The biaxial strain in the (001) plane at which the effective hole mass of ZrHfO4 (Cmmm) reaches 2.05 mₑ within 0.01 mₑ is sought. It is determined by PBEsol calculations with GPAW. The crystal structures were relaxed with PBE before these calculations. The settings available for runs are limited to 0, +0.5, +1 and +1.5 %.

At 0 %, a value of 2.01 mₑ is obtained. The opening run at the outermost setting gave too low a value. The search was accordingly continued on the only side left, with +0.5 %, for which 2.06 mₑ was obtained. This result lies within the tolerance of the target value, so no further runs were made.